It was to be found which of 16 crystals of space group Cm reaches a volume per atom of 22.1 Å³, within 0.8 Å³. For this, the candidates were calculated one at a time with SevenNet-0, using SevenNet 0.13.0.

For each candidate, the mean atomic mass, which was known beforehand, is given in the following table.

| candidate | mean atomic mass (u) |
|---|---|
| GaPN2O | 28.9 |
| ZrHfGe2O8 | 45.2 |
| K4AgAuBiSb | 99.0 |
| Cd2Pb3Te4Se | 143.6 |
| Cd2SeS | 84.0 |
| VMn3In2B4 | 48.9 |
| Ga4InSb4P | 91.2 |
| ScGa3O6 | 35.0 |
| Al2B2SbP3 | 36.3 |
| Ga6SbAsP4 | 61.6 |
| MgMnGe2N4 | 35.1 |
| Al4Sb3As | 68.5 |
| Zn3HgS4 | 65.6 |
| Ga4P3F3 | 42.9 |
| Fe2CoNi | 57.3 |
| Y2Sc2ZrHfO10 | 43.6 |

Earlier results for crystals of space group Cm show that those with a higher mean atomic mass mostly have a larger volume per atom, and this was used to guide the choice of candidates.

1. A value of 11.0 Å³ was obtained for Fe2CoNi, the first candidate.
2. Too low a result was obtained, and the next candidate, K4AgAuBiSb, was picked for its higher mean atomic mass of 99.0 u. Its result is 35.5 Å³.
3. By a linear estimate through the last two results, the target lies at a mean atomic mass of about 76.2 u. Among the remaining candidates, Al4Sb3As is closest, at 68.5 u, and gave 28.3 Å³.
4. To bring the result down, Ga6SbAsP4 was taken next, as its mean atomic mass of 61.6 u is lower. It gave 22.4 Å³.

This lies within the tolerance, and the search was stopped after four runs, with this crystal as the result.